The target was a maximum zone-centre phonon frequency without LO shift of 224.2 cm⁻¹ for Sn3As4 (P-43m), with a tolerance of 0.5 cm⁻¹, and the setting to find was the pressure. All runs used PBEsol in VASP. Runs were possible at 0, 1, 2 and 3 GPa and at no other settings.

I started at 0 GPa, which gave 220.5 cm⁻¹. The result from the first run, made at an end setting, was too low. Because no setting existed past that end, the search could only continue in one direction, and 1 GPa gave 223.9 cm⁻¹. With that run inside the tolerance, the search was complete after two runs.